### Finding a target density among crystals of space group P4mm

The task is to find, among 12 crystals of space group P4mm, one whose density is 7.256 g/cm³ within 0.200 g/cm³. The density comes from PET-MAD-S 1.6 calculations in UPET 0.3.1, run for one candidate at a time.

For each candidate the mean atomic mass is already available, as listed here.

```
candidate,mean atomic mass (u)
LiBiSe2,93
Ca4InBi,81
HfPbSb2S2,116
CoSbS3,55
K2TaNbO6,45
CsTlHBr,105
NaSr2CBr,58
Zn4PtTe4Se,105
YSc4GaN6,35
In5CuAgSn,108
Cu3Ag3Au2,114
ZnSn2Pb3Te6,141
```

In earlier results for crystals of space group P4mm, the mean atomic mass and the density mostly rise together. A higher mean atomic mass therefore points to a higher density, and that guides the choice.

For CsTlHBr, the first candidate, the result is 4.667 g/cm³. Since the value falls short, a candidate with a higher mean atomic mass comes next. That is ZnSn2Pb3Te6 (141 u), which gives 7.169 g/cm³. The value is acceptably close to 7.256 g/cm³, which makes this crystal the answer.